The task was to find, among 13 crystals that contain hafnium, one whose effective hole mass was 0.576 mₑ within 0.080 mₑ. Candidates were calculated one at a time with GLLB-SC in GPAW. Before these calculations, the crystal structures were relaxed with PBEsol.

Values of band gap for all candidates were already available from earlier calculations:

| candidate | structure | band gap (eV) |
|---|---|---|
| HfSiC2 | R3m | 2.39 |
| HfTiO4 | I4_1md | 4.54 |
| HfPtSi | half-Heusler | 1.66 |
| HfPtGe | half-Heusler | 1.44 |
| HfSi5N8 | I-4 | 5.65 |
| HfSiO4 | Cmmm | 4.54 |
| HfSn3Se2S6 | Cm | 1.17 |
| HfSiGe4N8 | R3m | 3.14 |
| HfSiGe4N8 | C2/m | 2.14 |
| HfPdSn | half-Heusler | 0.39 |
| HfGe3O8 | Immm | 3.58 |
| HfO2 | P4_2/mnm | 7.01 |
| HfTi3O8 | Immm | 4.05 |

In earlier results for crystals that contain hafnium, the effective hole mass was mostly larger when the band gap was larger. The candidates were chosen with this in mind.

1. The effective hole mass of HfSiGe4N8 (R3m), the first candidate, was 0.965 mₑ.
2. This was too high, so the next candidate had a smaller band gap: HfSiGe4N8 (C2/m), at 2.14 eV. It gave 0.531 mₑ.

That matched the target of 0.576 mₑ, so the search stopped after two runs.